### Searching among crystals that contain lanthanum for a target formation energy

The search covers 11 crystals that contain lanthanum, of which one with a formation energy of -2.1025 eV/atom, to within 0.1000 eV/atom, is required. Each candidate is calculated individually with r2SCAN in VASP 6.6.1. The candidates, together with their mean nearest-neighbour distances from earlier calculations, are listed below.

```
candidate  structure  mean nearest-neighbour distance (Å)
La2LuAlO6      P-6m2                                 2.10
LaLuBiAs         R3m                                 3.01
LaY3Te4O4         C2                                 2.47
LaZnPO          R-3m                                 2.42
LaGaPt         P-62m                                 2.85
LaGa2           Imma                                 2.82
LaYAl2O6        Imm2                                 1.98
LaSi2       I4_1/amd                                 2.60
LaLuTi2O6      I-42m                                 2.08
LaMg2TaO6     P4/mmm                                 2.20
La2In8Co      P4/mmm                                 3.05
```

In earlier results for crystals that contain lanthanum, the mean nearest-neighbour distance and the formation energy mostly rise together, those with a larger mean nearest-neighbour distance having a higher formation energy. This serves as a guide to the choice.

1. The first candidate is LaGa2, for which the formation energy comes out as -0.7144 eV/atom.
2. Since the value exceeds the target, the next candidate should have a smaller mean nearest-neighbour distance. The choice falls on LaZnPO (2.42 Å), which gives -2.1187 eV/atom.

The search thus concludes with LaZnPO, whose value of -2.1187 eV/atom meets the target.